The aim is the strain along [001] under uniaxial stress at which YRh (CsCl type) has a volume per atom of 19.293 Å³, within 0.006 Å³. Runs with PET-OMAD-S in UPET are used to find it. Runs are available only at -2.25, -1.5, -0.75 and 0 %.

The first run, at 0 %, gives 19.304 Å³. So far the value was too high. The next setting, -1.5 %, lies on the side indicated by the fact that stretching a crystal usually gives it more volume. Its result was 19.238 Å³.

The target lies between the results at -1.5 % and 0 %, so the next run is at -0.75 %. It gives 19.273 Å³. Between the adjacent settings -0.75 % and 0 %, the result passes the target of 19.293 Å³. Both values miss the tolerance. The best available is 0 %, giving 19.304 Å³. Interpolating linearly, the target would be reached at about -0.27 %.

The table below lists all runs described above, in the order in which they were made.

```json
[
  {"strain (%)": 0, "volume per atom (Å³)": 19.304},
  {"strain (%)": -1.5, "volume per atom (Å³)": 19.238},
  {"strain (%)": -0.75, "volume per atom (Å³)": 19.273}
]
```